One candidate at a time, calculations with optB88-vdW in VASP 6.6.1 determine the band gap until one of 13 crystals that contain gallium gives 0.836 eV within 0.070 eV. Before these calculations, a relaxation with PBEsol fixed the crystal structures. For every candidate, the mean atomic mass is already known and appears in the table.

| candidate | structure | mean atomic mass (u) |
|---|---|---|
| Sc4AlGaIn4N10 | Pm | 44 |
| Ga4Pt | Ccce | 95 |
| Y2AlGaNi8 | Cmmm | 62 |
| GaInSbAs | P3m1 | 95 |
| GaInO3 | C2/m | 47 |
| Ga2O3 | R-3 | 37 |
| AlGaCO | R3m | 31 |
| GaCuO2 | P6_3/mmc | 41 |
| Al3Ga3In2N8 | Pm | 39 |
| MnGa3Co3Pb | R3 | 81 |
| AlGaAg2S4 | I-42m | 55 |
| Ga2Tl2Te3Se | Fmm2 | 126 |
| VGaS4 | Cmcm | 41 |

In earlier results for crystals that contain gallium, the band gap is mostly smaller when the mean atomic mass is higher. The candidates are chosen with this in mind.

1. MnGa3Co3Pb comes first and gives 0.000 eV.
2. That is too low, so the next candidate has a lower mean atomic mass: AlGaAg2S4, with a mean atomic mass of 55 u. It gives 1.024 eV.
3. A straight line through the last two results puts the target at a mean atomic mass of about 60 u. Among the remaining candidates, Y2AlGaNi8 comes nearest (62 u) and gives 0.000 eV.

The search ends without a match. The results so far and the rule that guides the search place the wanted crystal at a mean atomic mass between 55 u and 62 u, but no untried candidate falls in that range. The closest result belongs to AlGaAg2S4, at 1.024 eV.